Our task is to find the biaxial strain in its plane at which GeSb2S4 (single layer) has a film height of 10.00 Å, within 0.01 Å. We shall do this by running rev-vdW-DF2 calculations in VASP 6.6.1. Only the following settings are available for the runs: -1, -0.5, 0, +0.5 and +1 %.

Our first calculation is at -0.5 %. The result is 10.11 Å.

This is above the target. To see which way to move, we need a second run, so we try 0 % and get 10.06 Å.

Using a linear estimate based on the last two runs, the target should lie at about +0.60 %. We try +0.5 %, the nearest available setting, which gives 10.00 Å.

That falls within the tolerance, and the search is complete.